**The density of crystals that contain lutetium: locating a target value**

The question to be answered is which of 10 crystals that contain lutetium has a density of 6.0 g/cm³, within 0.2 g/cm³. The density is calculated for one candidate at a time with PBE in VASP 6.6.1.

Values of mean atomic mass, already available for all candidates, are listed here.

<table>
<tr><th>candidate</th><th>structure</th><th>mean atomic mass (u)</th></tr>
<tr><td>LuY3O2</td><td>P6/mmm</td><td>78.95</td></tr>
<tr><td>Lu4ZrO</td><td>F-43m</td><td>134.52</td></tr>
<tr><td>LuGaP2</td><td>P4/mmm</td><td>76.66</td></tr>
<tr><td>Lu2SiBr2</td><td>P4mm</td><td>107.57</td></tr>
<tr><td>LuSiN2</td><td>P-3m1</td><td>57.77</td></tr>
<tr><td>LuBe3</td><td>Cu3Au type</td><td>50.50</td></tr>
<tr><td>Lu3Au</td><td>Fm-3m</td><td>180.47</td></tr>
<tr><td>LuBeSi4</td><td>P6/mmm</td><td>49.39</td></tr>
<tr><td>Lu2AlSb2</td><td>Immm</td><td>124.09</td></tr>
<tr><td>LuCuS2</td><td>P3m1</td><td>75.66</td></tr>
</table>

Earlier results for crystals that contain lutetium show a tendency for a higher mean atomic mass to go with a higher density, and this tendency guides the search. A first calculation is made for LuGaP2, giving 6.4 g/cm³. As the result is too high, LuCuS2 is taken next, its mean atomic mass of 75.66 u being lower. The calculation gives 6.3 g/cm³. Since the result exceeds the target, the next candidate should have a lower mean atomic mass. LuSiN2 is chosen (57.77 u), and 9.3 g/cm³ is obtained. The outcome for LuSiN2 moves away from the target, so the mean atomic mass is seen to be an imperfect guide. The search is continued with the remaining candidates. A value above the target calls for a crystal with a lower mean atomic mass. The choice falls on LuBeSi4 (49.39 u), which yields 2.5 g/cm³. The linear estimate from the last two results is a mean atomic mass of about 53.70 u. Since LuBe3, at 50.50 u, is the closest candidate remaining, it is calculated next, giving 5.9 g/cm³. This result is within the tolerance of the target, so the search among the crystals is complete.